I searched 11 crystals of four elements for a maximum zone-centre phonon frequency without LO shift of 845.76 cm⁻¹, allowing 30.00 cm⁻¹. The calculations were made with MACE-MPA-0 in MACE 0.3.16, one candidate after another. The table below lists the mean nearest-neighbour distance of each candidate, as known from earlier calculations.

```
candidate,structure,mean nearest-neighbour distance (Å)
ZrTaNbRu3,P4mm,2.7355
Mg2Pb2Te3Se,Pmmm,3.0625
TaNb2PO10,Pm,1.7744
MgCdAs2O7,C2,1.7965
MgZnGeO4,Imma,1.9563
MgAl4PbO8,F-43m,1.9853
TiAl2RuW,I4mm,2.6450
Zn2Fe6SeC,P4/mmm,2.1325
Ba3Ru2SnO9,P-3m1,2.2170
SrCaZr2O6,P4/mmm,2.2571
ZrTi2Pb3O9,P4/mmm,2.1530
```

Among crystals of four elements, a larger mean nearest-neighbour distance has mostly gone together with a lower maximum zone-centre phonon frequency without LO shift in earlier results, and this guided the search.

The search began with TiAl2RuW, which gave 329.75 cm⁻¹. That is too low, so I took a crystal with a smaller mean nearest-neighbour distance next: MgZnGeO4, with a mean nearest-neighbour distance of 1.9563 Å. It gave 626.81 cm⁻¹. To bring the value up, the next crystal needed a smaller mean nearest-neighbour distance. I took TaNb2PO10, with 1.7744 Å, and the result was 1241.05 cm⁻¹. As the value was too high, I moved to MgCdAs2O7, whose mean nearest-neighbour distance of 1.7965 Å is larger. It gave 865.95 cm⁻¹. This is the crystal sought. The search took four runs in total.